### Finding a wanted formation energy among crystals that contain yttrium

Question: which of 9 crystals that contain yttrium has a formation energy of -0.4540 eV/atom, within 0.1000 eV/atom? The formation energy is calculated with PW91 in VASP 6.6.1, one candidate at a time. Below, the mean atomic mass of each candidate, known in advance.

<table>
<tr><th>candidate</th><th>structure</th><th>mean atomic mass (u)</th></tr>
<tr><td>K2YAuCl6</td><td>Fm-3m</td><td>57.7</td></tr>
<tr><td>YAlGa2N4</td><td>Pm</td><td>38.9</td></tr>
<tr><td>YAg2AuCl6</td><td>Fm-3m</td><td>71.4</td></tr>
<tr><td>LaYSc2O6</td><td>P4/mmm</td><td>41.4</td></tr>
<tr><td>YTaO4</td><td>P-4m2</td><td>55.6</td></tr>
<tr><td>Y2Re4SiGeC2</td><td>Amm2</td><td>104.7</td></tr>
<tr><td>YZnAu</td><td>I4mm</td><td>117.1</td></tr>
<tr><td>YVO4</td><td>I4_1/amd</td><td>34.0</td></tr>
<tr><td>Y2Zn2AuPt</td><td>P4mm</td><td>116.8</td></tr>
</table>

Since a higher mean atomic mass has mostly meant a higher formation energy for crystals that contain yttrium in earlier results, the next candidate is picked by its mean atomic mass.

First candidate: K2YAuCl6, with a formation energy of -1.7058 eV/atom. The result is too low. Next comes Y2Re4SiGeC2, whose mean atomic mass is higher (104.7 u). It gives -0.3991 eV/atom. This is the crystal that was wanted, and the search ends.